# Selecting one of the crystals of space group P3m1 by its Debye temperature

The question is which of 11 crystals of space group P3m1 has a Debye temperature of 306 K, within 20 K. I calculate the Debye temperature with PET-OMat-S in UPET, one candidate at a time. I start from the mean atomic mass, which is available for all candidates:

```json
[
  {"candidate": "BeCdHgSe3", "mean atomic mass (u)": 93.15},
  {"candidate": "GaCuAg", "mean atomic mass (u)": 80.38},
  {"candidate": "Co4NiRh", "mean atomic mass (u)": 66.22},
  {"candidate": "InB2AsP2", "mean atomic mass (u)": 45.55},
  {"candidate": "AlCo5Ag6", "mean atomic mass (u)": 80.74},
  {"candidate": "ZrNb3C2N2", "mean atomic mass (u)": 52.75},
  {"candidate": "AlCuPt", "mean atomic mass (u)": 95.20},
  {"candidate": "GaNiCu", "mean atomic mass (u)": 63.99},
  {"candidate": "GaIn2As2P", "mean atomic mass (u)": 80.03},
  {"candidate": "TaSi2C3", "mean atomic mass (u)": 45.53},
  {"candidate": "HfVWC3", "mean atomic mass (u)": 74.88}
]
```

Earlier results for crystals of space group P3m1 show that those with a higher mean atomic mass mostly have a lower Debye temperature. This relation guides the choice among the candidates.

1. Starting with InB2AsP2, I obtain a Debye temperature of 435 K.
2. Above the target, so next comes GaNiCu, whose mean atomic mass is higher at 63.99 u. It gives 304 K.

The result meets the target value 306 K, so this is the crystal I was looking for.